We search for the biaxial strain in the (001) plane at which the minimum direct gap of Si3GeO8 (Immm) equals 5.7 eV within 0.1 eV, using HSE06@PBE in GPAW. All calculations start from structures that had been relaxed with PBEsol. Runs can only be done at -1.5, -0.75, 0, +0.75 and +1.5 %. Nothing in between is available.

The first run, at 0 %, gives 5.9 eV. The value is above the target. To find the direction, a second run is made at +0.75 %, giving 5.7 eV. This lies within the tolerance, and the search ends.